Which of 12 crystals that contain barium has an elastic constant C44 of 61.7 GPa, within 4.0 GPa? The elastic constant C44 is calculated with SevenNet-l3i5 in SevenNet for one candidate at a time.

Earlier calculations give the formation energy of each candidate, listed in the following table.

```
candidate              structure  formation energy (eV/atom)
BaTiO3          cubic perovskite                     −3.0812
Ba2SrZr3O9                P4/mmm                     −3.2184
Ba3HfTi2O9                 P-3m1                     −3.1769
Ba2CuO2F                    R-3m                     −2.3913
Ba3Zr2HfO9                 P-3m1                     −3.2826
BaSrZr2O6                  Fm-3m                     −3.2083
Ba2SrZr2Nb2O12              R-3m                     −2.9837
BaSc4Si3                  P4/mmm                     −0.4929
BaSrIN                       R3m                     −1.1219
Ba2TiTaO6                 P4/mmm                     −3.0126
BaZr2PbO6                 P4/mmm                     −2.8004
Ba3Zr2Nb2O12                R-3m                     −2.9825
```

For crystals that contain barium, earlier results indicate that the formation energy and the elastic constant C44 mostly move in opposite directions: a higher formation energy tends to accompany a smaller value of elastic constant C44. The choice of candidates follows this. First, BaSrZr2O6 is calculated, giving an elastic constant C44 of 73.7 GPa. To bring the value down, the next candidate is Ba3Zr2Nb2O12, with a higher formation energy of −2.9825 eV/atom. Its result is 105.6 GPa. Against the rule of thumb, the result for Ba3Zr2Nb2O12 lies further from the target. The formation energy alone does not determine the outcome, so the search proceeds. To bring the value down, the next candidate is Ba2CuO2F, with a higher formation energy of −2.3913 eV/atom. Its result is 12.0 GPa. A straight line through the last two results places the target at a formation energy of about −2.7052 eV/atom. Of the remaining candidates, BaZr2PbO6 comes closest with −2.8004 eV/atom, and it gives 61.4 GPa. This crystal matches the target 61.7 GPa, so the search stops here after four runs.